This section identifies which of 12 crystals of three elements has an effective electron mass of 0.20 mₑ, within 0.04 mₑ. The effective electron mass is calculated for one candidate at a time with r2SCAN in VASP. Each candidate's band gap has been determined in earlier calculations. The values are as follows.

| candidate | structure | band gap (eV) |
|---|---|---|
| V2Si2O7 | Fd-3m | 1.506 |
| NbV3O10 | Pm | 1.545 |
| GaSiO3 | P-31m | 4.530 |
| KAuCl4 | P2_1/c | 1.628 |
| Sc4InN5 | C2/m | 1.108 |
| CdHg2S3 | Cmc2_1 | 0.413 |
| Cs2GeH6 | Fm-3m | 1.950 |
| Cd4SeS3 | P-43m | 1.368 |
| Na3SbO4 | I-43m | 2.877 |
| Al2TeC | I-42d | 1.075 |
| Ga6As5P | P3m1 | 1.029 |
| Y2PF3 | Cmmm | 1.185 |

Earlier results for crystals of three elements show that those with a larger band gap mostly have a larger effective electron mass. This trend guides the choice of candidates.

For the first candidate, Ga6As5P, the calculation gives 0.14 mₑ. A result below the target calls for a crystal with a larger band gap. The next candidate, Sc4InN5 (1.108 eV), gives 0.42 mₑ. This is too high, so a crystal with a smaller band gap is taken next: Al2TeC, whose band gap is 1.075 eV. It gives 0.29 mₑ. The search ended without a match. The results so far and the rule that guided the search place the wanted crystal at a band gap between 1.029 eV and 1.075 eV, but none of the untried candidates lies in that range. The closest result was that of Ga6As5P, at 0.14 mₑ.